I looked for a crystal among 11 crystals that contain yttrium with an effective hole mass of 0.616 mₑ, within 0.060 mₑ, calculating the effective hole mass for one candidate at a time with PBEsol in Quantum ESPRESSO.

Each candidate's band gap was already available from earlier calculations. I list them here.

```json
[
  {"candidate": "YGa2InN4", "structure": "P-42m", "band gap (eV)": 0.880},
  {"candidate": "YNbO4", "structure": "Cmmm", "band gap (eV)": 2.315},
  {"candidate": "YAgS2", "structure": "P3m1", "band gap (eV)": 1.953},
  {"candidate": "Y2Se2S", "structure": "P-6m2", "band gap (eV)": 0.772},
  {"candidate": "YTaO4", "structure": "P2_1", "band gap (eV)": 3.107},
  {"candidate": "Y2Sc2InN5", "structure": "R-3m", "band gap (eV)": 0.496},
  {"candidate": "Y3Sc2InN6", "structure": "Pm", "band gap (eV)": 0.512},
  {"candidate": "YSc3GaInN6", "structure": "Cm", "band gap (eV)": 1.070},
  {"candidate": "YSc6Ga3N10", "structure": "Pm", "band gap (eV)": 0.799},
  {"candidate": "CaY2Te2Se2", "structure": "P2/m", "band gap (eV)": 0.816},
  {"candidate": "YGaN2", "structure": "I4_1/amd", "band gap (eV)": 1.557}
]
```

Earlier results for crystals that contain yttrium show that those with a larger band gap mostly have a larger effective hole mass. I used this to guide the choice of the next candidate.

For the first candidate, Y3Sc2InN6, the calculation gives 0.438 mₑ. To raise the result, I turned to Y2Se2S, which has a larger band gap of 0.772 eV. Its result is 0.279 mₑ. The result for Y2Se2S moved away from the target, contrary to the rule of thumb, so the band gap is clearly not the only factor. I continued the search from here. Since the result falls short of the target, the next candidate has a larger band gap. I took YSc3GaInN6 (1.070 eV) and obtained 0.599 mₑ. This crystal is therefore the one I was looking for.